Goal: an effective hole mass of 0.662 mₑ, within 0.070 mₑ, among 11 crystals that contain magnesium. Method: r2SCAN+D3(BJ) in the unnamed code, applied to one candidate after another. For each candidate, earlier calculations provide the minimum direct gap. These values are collected below.

| candidate | structure | minimum direct gap (eV) |
|---|---|---|
| La2MgHfO6 | R-3 | 5.02 |
| MgHg4S5 | I-4m2 | 0.41 |
| MgSi2GeO7 | C2 | 5.22 |
| MgCu2SiS4 | I-42m | 2.21 |
| MgSn3O4 | Pmm2 | 2.15 |
| MgGa2Se4 | R-3m | 0.83 |
| La2MgSiO6 | R-3 | 4.61 |
| MgP2O6 | C2/m | 6.23 |
| MgSnO2 | Imma | 2.22 |
| MgTiO3 | R3c | 4.07 |
| Mg2V2O7 | C2/m | 3.06 |

We know something from earlier results. In crystals that contain magnesium, the effective hole mass is mostly larger when the minimum direct gap is larger. The search uses this.

The search begins with MgTiO3, which gives 1.956 mₑ.

Too high. The next choice is MgGa2Se4, whose minimum direct gap is smaller, at 0.83 eV. Its result is 0.700 mₑ.

This crystal is the one sought. The search took two runs.